The goal is a crystal with an ionisation energy of 4.74 eV, within 0.10 eV, from a pool of 9 films that contain tin. Calculations with HSE06@PBE, run in GPAW, check the candidates one by one. Before these calculations, the crystal structures were relaxed with PBEsol.

Earlier calculations give the band gap of each candidate, as listed below.

```
candidate	crystal structure	film	band gap (eV)
SnO2(110)	I4_1/amd	4.3 Å	2.83
Hf3Sn3Se4O8(010)	–	7 Å, Se at the surface	1.42
MgGe3SnO8(100)	–	10 Å, Sn at the surface	4.56
ZnSnO3(001)	C2/m	5.9 Å	3.55
Li2SnO3(100)	Cmc2_1	15.1 Å	3.85
MgSnO2(010)	P2_1/m	5.3 Å	2.35
Sn2PbTe2Se(11-20)	P3m1	4.4 Å	1.41
BeSnP2(110)	I-42d	3.8 Å	1.67
Sn2PbSe3(001)	–	9 Å, Sn at the surface	0.64
```

Among films that contain tin, a larger band gap has mostly gone with a higher ionisation energy in earlier results, and the search uses this to pick candidates.

For Li2SnO3(100), the first candidate, the result is 7.48 eV. The result is too high. Aiming lower, we pick a candidate with a smaller band gap, namely Hf3Sn3Se4O8(010) with 1.42 eV, and obtain 6.27 eV. Since the result is too high, the search turns to Sn2PbSe3(001), whose band gap is smaller at 0.64 eV. Its result is 4.44 eV. The value is below the target, so the next choice is Sn2PbTe2Se(11-20), with a larger band gap of 1.41 eV, and it gives 4.85 eV. Sn2PbTe2Se(11-20) gave the closest result, 4.85 eV, but it does not settle the question. The runs so far and the rule guiding the search suggest that the crystal in question would have a band gap from 0.64 eV to 1.41 eV. No untried candidate falls within those bounds, so the search ends here without a hit.